Calculations with revTPSS in VASP serve to locate the strain along [001] under uniaxial stress at which GaAlN2 (P-4m2) reaches a band gap of 2.678 eV, within 0.010 eV. Runs are possible at -3, -1.5, 0, +1.5 and +3 % only, so the answer has to be one of these settings.

A first run is made at -1.5 % and gives 2.728 eV. The result lies above the target. To find out which way to move, the next run is made at -3 %, which gives 2.775 eV. A straight line through the last two runs reaches the target at about +0.1 %. The nearest available setting is 0 %, which gives 2.676 eV. This is within the tolerance, and the search ends after three runs.

The complete set of runs, in the order in which they were made, is given in the table below.

```
strain (%)  band gap (eV)
-1.5                2.728
-3                  2.775
0                   2.676
```